Calculations with PBEsol in VASP 6.6.1 serve to establish the strain along [001] under uniaxial stress at which GaSb (zinc blende) attains a volume per atom of 28.820 Å³, within 0.020 Å³. The available runs are restricted to the settings 0, +1, +2 and +3 %.

At 0 %, the first run yields 28.541 Å³. It is known that stretching a crystal usually gives it more volume. With the present value too low, the appropriate next setting is +1 %, and it gives 28.665 Å³. The last two results, joined by a straight line, reach the target at roughly +2.3 %. At +2 %, the nearest available setting, the result is 28.777 Å³. The last step brought the result closer without reaching the target. A further step to +3 % gives 28.894 Å³. The results for +2 % and +3 % enclose the target of 28.820 Å³, but both miss it by more than the tolerance, and no other setting lies between them. The best available result is 28.777 Å³, for +2 %. A linear estimate puts the target at about +2.4 %.